Which biaxial strain in the (110) plane gives TiNbPb2O6 (P4/mmm) a volume per atom of 12.923 Å³, allowing 0.030 Å³? The answer comes from calculations with PBEsol, run in SIESTA. Runs can only be done at 0, +1.2, +2.4 and +3.6 %. Nothing in between is available.

At 0 %, the first calculation yields 12.665 Å³. The value so far is too low. Since stretching a crystal usually gives it more volume, the next run moves to +1.2 %, which gives 12.821 Å³. A straight line through the last two runs reaches the target at about +2.0 %. The nearest available setting is +2.4 %, which gives 12.988 Å³. The search ends without a setting inside the tolerance. 12.923 Å³ falls between the results for +1.2 % and +2.4 %. Closest: +2.4 %, with 12.988 Å³. Interpolating linearly between the two gives roughly +1.9 %.